Calculations at the HSE06 level in VASP are used here to find, one by one, which of 16 films that contain antimony has an ionisation energy of 5.00 eV, within 0.03 eV. All structures come from an earlier relaxation with PBEsol. Each candidate's band gap, taken from earlier calculations, appears in the following table.

| candidate | crystal structure | film | band gap (eV) |
|---|---|---|---|
| InSb(110) | zinc blende | 9.2 Å | 1.4 |
| Al3GaSb4(11-20) | R3m | 10.9 Å | 1.0 |
| GaSb(110) | zinc blende | 10.8 Å | 1.1 |
| Al3SbAs2(100) | Imm2 | 8.3 Å | 1.7 |
| Sb2Te2Se(010) | C2/m | 8.4 Å | 0.8 |
| GaInSb2(11-20) | P3m1 | 11.1 Å | 1.3 |
| AlSb(110) | zinc blende | 19.6 Å | 1.2 |
| Sb4Te3Se3(010) | C2/m | 8.3 Å | 1.4 |
| GaInSbP(11-20) | P3m1 | 8.4 Å | 1.7 |
| GaInSbAs(11-20) | P3m1 | 4.3 Å | 2.2 |
| B3BiSbAs(11-20) | P3m1 | 3.7 Å | 1.7 |
| AlGa2SbAs2(010) | Imm2 | 8.3 Å | 1.4 |
| Sb2O3(001) | Pccn | 10.8 Å | 2.9 |
| Al2SbP(11-20) | R3m | 10.3 Å | 1.0 |
| Al4SbAs2P(010) | Cm | 10.2 Å | 1.3 |
| In3Sb2As(010) | Imm2 | 13.5 Å | 1.0 |

For films that contain antimony, earlier results indicate that ionisation energy is mostly higher where band gap is larger. The search uses this to pick candidates.

The first candidate is Al3SbAs2(100), with an ionisation energy of 5.66 eV.

Since the result is too high, Sb2Te2Se(010) is chosen next for its smaller band gap of 0.8 eV, and it gives 4.98 eV.

This crystal is the one that was looked for, and the search ends here.